The question is which biaxial strain in the (001) plane gives AlIn2BN4 (I-4) an in-plane stress of -5.76 GPa, within a tolerance of 0.50 GPa. Each step is a calculation with PET-MAD-S 1.6, carried out in UPET. Runs are available at -2, -1, +1 and +2 % and at no other settings.

To begin with, a run at -1 % gives -2.59 GPa.

So far the result is too high. Physics offers a guide here: more stretching needs more tensile stress. Following that hint, the next run uses -2 % and yields -5.42 GPa. That falls inside the tolerance, which brings the search to a close.